**SbSeI (Pnma): minimum direct gap against biaxial strain in the (100) plane**

At what biaxial strain in the (100) plane does the minimum direct gap of SbSeI (Pnma) reach 1.40 eV, within 0.01 eV? To be settled by PBE+D3(BJ) calculations in GPAW 26.7.0 with local orbitals. We are restricted to -2.4, -1.2, 0, +1.2 and +2.4 %. Any other setting cannot be run.

Began at 0 % and got 1.34 eV.

Too low so far, and one run does not show which way to move. Second run at -2.4 %: 1.40 eV. That meets the target of 1.40 eV within tolerance. No further runs needed.